Using LDA in Quantum ESPRESSO, we searched for the pressure at which the Fermi velocity of MnNiPdPt (Pmmm) equalled 2.93 ×10⁵ m/s within 0.01 ×10⁵ m/s. The structures used here had first been relaxed with a different method, PBE. The available settings were 0, 4, 8 and 16 GPa, and no calculations were made between or beyond them.

The search started with a run at 0 GPa, which gave 3.03 ×10⁵ m/s.

With the first run at the end of the available range and its result too high, every remaining candidate lay on one side. We took 4 GPa next and obtained 2.99 ×10⁵ m/s.

Drawing a straight line through the last two results, we estimated the target at about 10.0 GPa. We ran at 8 GPa, the nearest available setting, and obtained 2.97 ×10⁵ m/s.

From the last two runs, a linear estimate put the target at about 16.0 GPa. The nearest setting we could use was 16 GPa. It gave 2.94 ×10⁵ m/s.

This fell within the tolerance, so the search was complete after four runs.